Search over biaxial strain in the (010) plane for a chosen strain normal to the plane of Zr2TiPdSi4 (Pm)

Runs with PET-OMAD-S in UPET are used to find the biaxial strain in the (010) plane at which Zr2TiPdSi4 (Pm) reaches a strain normal to the plane of 2.2 %. A deviation of up to 0.2 % is accepted. Calculations are available only at -2.4, -1.2, +1.2 and +2.4 %.

A first calculation at -1.2 % yields 1.0 %.

A result that is too low calls for a change of setting. The change is chosen because a crystal that is stretched in a plane usually gets thinner across it. -2.4 % is taken next. It yields 2.2 %. The target of 2.2 % is reached within the tolerance. The search ends after two runs.